## Finding a target effective electron mass among crystals of three elements

This entry searches 10 crystals of three elements for an effective electron mass of 0.105 mₑ, within 0.010 mₑ. Each candidate is calculated in turn with PBEsol+D3 in SIESTA. Structures were relaxed beforehand with PBEsol.

The minimum direct gaps of the candidates come from earlier calculations. They are as follows.

```
candidate  structure  minimum direct gap (eV)
Sn2CO6          C222                      1.6
MgZn4S5          I-4                      2.6
Ga5InP6           R3                      1.2
Sr2SnO4       I4/mmm                      3.0
In2CdSe4         I-4                      0.9
SiGe5N8         R-3m                      2.1
Zn7Se6S         Imm2                      1.5
Zn7Se2S5       I-4m2                      2.0
Ga5InN6           R3                      1.4
AlB2N3         I-4m2                      3.5
```

Within crystals of three elements, the effective electron mass is mostly larger where the minimum direct gap is larger. Earlier results show this trend. It guides which candidate comes next. First candidate: Ga5InN6, with an effective electron mass of 0.138 mₑ. Above the target. The search turns to Ga5InP6, whose minimum direct gap is 1.2 eV, a smaller value. Its result is 0.163 mₑ. The result for Ga5InP6 moved away from the target, against the rule of thumb. The minimum direct gap is not all that counts. To bring the value down, In2CdSe4 is chosen for its smaller minimum direct gap of 0.9 eV. It yields 0.104 mₑ. This crystal is the one sought. The search ends.